Finding a wanted formation energy within crystals of space group Pm that contain carbon

Among 10 crystals of space group Pm that contain carbon, one with a formation energy of 0.4558 eV/atom, within 0.1000 eV/atom, was sought. Candidates were calculated one after another with PBEsol in VASP 6.6.1. The volume per atom of each candidate was known from earlier calculations and is listed below.

| candidate | volume per atom (Å³) |
|---|---|
| Si7Ge3PbC5 | 14.396 |
| Zr3Hf5C2N6 | 11.746 |
| Si2GeSnPbC3 | 15.837 |
| Zr2TaNbC2N2 | 11.463 |
| Si5Ge4SnC2 | 17.598 |
| K2La2Si3CO12 | 15.276 |
| Si3GeC4 | 14.617 |
| Pb3C | 28.375 |
| Si8Ge3C5 | 13.338 |
| Ge3Sn4C | 25.376 |

For crystals of space group Pm that contain carbon, earlier results indicated that the formation energy was mostly higher when the volume per atom was larger. Candidates were picked on that basis.

1. The search began with Zr3Hf5C2N6, which gave -1.7542 eV/atom.
2. Below target, so the search moved to a larger volume per atom: Ge3Sn4C (25.376 Å³) gave 0.3953 eV/atom.

This crystal met the target, so the search stopped here.